Which biaxial strain in the (001) plane brings the volume per atom of In4CuAuSn4 (C2) to 23.84 Å³? We accept results within 0.03 Å³. Each run is done with VASP 6.6.1 at the PBEsol level. The list of possible settings is fixed: -0.75, 0, +0.75 and +1.5 %. Runs at other settings are not possible.

At 0 %, the first calculation gives 23.63 Å³.

The last result is too low. The relevant physics is that stretching a crystal usually gives it more volume. +0.75 % lies on the side this suggests. Its result is 23.83 Å³. The result falls within the tolerance. The search is done, with two runs in total.